### Search among crystals that contain zinc for a given effective electron mass

Among 12 crystals that contain zinc, one with an effective electron mass of 0.125 mₑ, within 0.020 mₑ, is sought. Each candidate gets its own revTPSS calculation in VASP. These calculations use structures previously relaxed with PBEsol. Each candidate and its band gap, computed earlier:

```
candidate            band gap (eV)
Zn2Pb3Se2S3 (R3m)            0.824
ZnHgS2 (P3m1)                0.591
Zn4Ga2O7 (P6_3/mmc)          0.949
MgZnCd2O4 (Pm)               0.509
ZnBeS2 (P6_3mc)              2.913
Mg3Zn2Se2S3 (R3m)            2.265
Zn2SeS (Cm)                  1.885
HfZnCu2S4 (I-4)              1.375
ScZnAlO4 (R3m)               3.222
Zn2Cd3Se2S3 (R3m)            1.321
Mg4ZnO5 (I4/m)               3.353
ZnHgS2 (P6_3mc)              0.595
```

Guide for the choice: in earlier results for crystals that contain zinc, band gap and effective electron mass mostly rise together, a larger band gap with a larger effective electron mass. Starting with Zn2Pb3Se2S3: 0.549 mₑ. Since the value is too high, MgZnCd2O4 is tried next for its smaller band gap of 0.509 eV. It gives 0.135 mₑ. This is the crystal sought, and the search ends.